### Search over thickness of a film with (110) faces for a set surface energy of BN (zinc blende)

Question: at which thickness of a film with (110) faces does the surface energy of BN (zinc blende) reach 3.189 J/m², within 0.003 J/m²? Calculations with PBEsol in Quantum ESPRESSO are used to find out. We can set up runs at 5.1, 7.6, 10.2 and 12.7 Å and at no other setting.

Starting at 5.1 Å, the calculation gives 3.099 J/m².
First run used the outermost setting, and the value was too low. That leaves settings on one side only. Next: 7.6 Å, which gives 3.190 J/m².
That is within the tolerance of the target, so the search stops here.